Finding the strain along [1-100] under uniaxial stress that gives Si3Ge2Sn (P3m1) its wanted mean nearest-neighbour distance

Which strain along [1-100] under uniaxial stress gives Si3Ge2Sn (P3m1) a mean nearest-neighbour distance of 2.454 Å, within 0.001 Å, is the question here, and calculations with GFN1-xTB in tblite 0.8.0 settle it. We restrict the runs to -2, -1, 0, +1 and +2 %, and no intermediate settings are computed.

The search starts at 0 %, where the result is 2.460 Å. The search now has a value that is too high. Because stretching a crystal usually moves its atoms apart, it turns to -1 %, and this run produces 2.456 Å. The direction is right, but the step falls short. At -2 %, further along, we obtain 2.451 Å. The neighbouring settings -2 % and -1 % give results on either side of 2.454 Å, but neither falls within the tolerance. The closer of the two is -1 %, with 2.456 Å. A straight line between the two results reaches the target at about -1.4 %.